## Finding the strain along [100] under uniaxial stress at which SnSiO4 (Cmmm) reaches a target uniaxial stress

Target: a uniaxial stress of 3.7 GPa (tolerance 0.5 GPa) for SnSiO4 (Cmmm), to be reached by adjusting the strain along [100] under uniaxial stress. Method rigid-ion Morse, code LAMMPS 22 Jul 2025. Calculations are limited to -1.6, -0.8, +0.8 and +1.6 %.

At +0.8 %, the result is 2.4 GPa.

More stretching needs more tensile stress. With the value too low, +1.6 % is the next setting, and it yields 4.8 GPa.

The target, 3.7 GPa, lies between the results for +0.8 % and +1.6 %, which are adjacent settings. Both miss the tolerance. Closest: +1.6 % (4.8 GPa). A straight line between the two points gives about +1.23 %.